We want to find, among 11 films with (100) faces, one with an electron affinity of 2.37 eV, give or take 0.20 eV. Candidates are calculated one after another with PW91 in GPAW. For the structures, we used geometries relaxed with PBE.

Earlier calculations provide the band gap for every candidate, shown here.

```
candidate         crystal structure    film  band gap (eV)
GaInAsP(100)                 Pmn2_1   8.3 Å          1.230
GaAlN2(100)                  Pca2_1  13.7 Å          2.143
SnO2(100)                      Pbcn   4.8 Å          1.240
TiSiO4(100)                    Cmmm  15.7 Å          0.937
ZrO2(100)                  P4_2/nmc   9.1 Å          2.876
Pb3TeSe2(100)                  Immm   8.9 Å          0.868
Ga5AsP4(100)                   Imm2   5.9 Å          0.494
Sc2GeTe2Se2(100)               Imm2   8.5 Å          0.565
Cu3I2Br(100)                   Imm2   6.3 Å          1.647
HfO2(100)                  P4_2/nmc  21.6 Å          3.752
Ta2O5(100)                     Cmmm   5.8 Å          2.038
```

In earlier work on films with (100) faces, the electron affinity has generally been smaller where the band gap is larger, so we pick candidates with that in mind.

For Cu3I2Br(100), the first candidate, the calculated electron affinity is 2.92 eV. The result is too high. Choosing a larger band gap, we take GaAlN2(100), whose band gap is 2.143 eV, and get 3.57 eV. Contrary to the rule of thumb, GaAlN2(100) takes us further from the target. The band gap evidently does not decide everything, and we carry on. Since the value is too high, a crystal with a larger band gap comes next. That is ZrO2(100), at 2.876 eV, and it yields 2.26 eV. This is the crystal we were looking for, so the search ends here.